Target: an effective electron mass of 0.683 mₑ, within 0.020 mₑ. Candidates: 10 crystals that contain antimony. Each is calculated in turn with mBJ in VASP. Each crystal structure was first relaxed with PBE. The present values were calculated afterwards. Known values of the minimum direct gap from earlier calculations are listed for all candidates.

| candidate | minimum direct gap (eV) |
|---|---|
| AlGa2SbP2 (P3m1) | 0.5 |
| K2AgSb (Cmcm) | 2.1 |
| Ga4SbAs2P (Pm) | 0.5 |
| KSbO3 (R-3) | 4.5 |
| Al4SbAs3 (Amm2) | 1.4 |
| Al3SbAs2 (P3m1) | 1.3 |
| PbSbAsO6 (P312) | 3.6 |
| SbF3 (Fm-3m) | 4.5 |
| TaSbO5 (C2/m) | 3.0 |
| GaSb (zinc blende) | 0.5 |

Among crystals that contain antimony, a larger minimum direct gap mostly goes with a larger effective electron mass. Earlier results show this. The search uses it as a guide.

The first candidate is K2AgSb. Its effective electron mass comes out as 0.522 mₑ. Since the value is too low, TaSbO5 follows. Its minimum direct gap of 3.0 eV is larger. The calculation gives 0.424 mₑ. TaSbO5 did not bring the result closer. The minimum direct gap is only a rough guide. Since the value is too low, KSbO3 follows. Its minimum direct gap of 4.5 eV is larger. The calculation gives 0.671 mₑ. The tolerance is met. This crystal is the result of the search.